Reaching a set density in LaFeO3 (R-3c) by adjusting the biaxial strain in the (0001) plane

At which biaxial strain in the (0001) plane does the density of LaFeO3 (R-3c) come to 7.091 g/cm³, within 0.030 g/cm³? Calculations with PBE in VASP answer this. At present, the runs are limited to -4.5, -3, -1.5 and 0 %.

A first calculation at -3 % yields 6.795 g/cm³. The value so far is too low. Since stretching a crystal usually lowers its density, the next run uses -4.5 %, which gives 7.096 g/cm³. With the target of 7.091 g/cm³ met within the tolerance, the search ends. The value of 7.091 g/cm³ itself would fall at about -4.48 %, by interpolation between the runs.